Calculations with PBE in SIESTA were run to find the share of In replaced by Ga that brings the band gap of AlIn3O6 (R3) to 2.89 eV, within 0.07 eV. Runs are restricted to 0, 33.3, 66.7 and 100 %, and no intermediate settings can be computed.

The search begins at 0 %, which gives 1.51 eV.
A value that is too low, from a first run at an extreme setting, leaves settings on one side only. Next in line was 33.3 %, which gave 1.89 eV.
Moving further in the same direction, to 100 %, yields 2.93 eV.
That is close enough to 2.89 eV, so the search stops after three runs.